**Band gap among crystals of two elements**

The task is to find, among 11 crystals of two elements, one with a band gap of 4.75 eV, within 0.20 eV. Candidates are calculated one by one with HSE06@PBE in GPAW. All structures come from an earlier relaxation with rev-vdW-DF2.

Each candidate's mean atomic mass is already available. The table shows it:

```
candidate        mean atomic mass (u)
LiCl (I4/mmm)                    21.2
ZnO (rock salt)                  40.7
LiF (I4/mmm)                     13.0
LiBr (I4/mmm)                    43.4
PbO (Cmce)                      111.6
SiC (P-6m2)                      20.0
LiI (I4/mmm)                     66.9
MgS (rock salt)                  28.2
HgS (P3_221)                    116.3
GeF2 (fluorite)                  36.9
HBr (Cmc2_1)                     40.5
```

Among crystals of two elements, those with a higher mean atomic mass mostly have a smaller band gap. We use this trend to choose the next candidate.

For the first candidate, HBr, the band gap is 5.86 eV. Too high. Next comes LiBr, whose mean atomic mass is higher at 43.4 u. Its result is 5.71 eV. Above target. We move to a higher mean atomic mass and calculate LiI, at 66.9 u. This gives 4.87 eV. The result matches the target within the tolerance. The search ends with this crystal after three runs.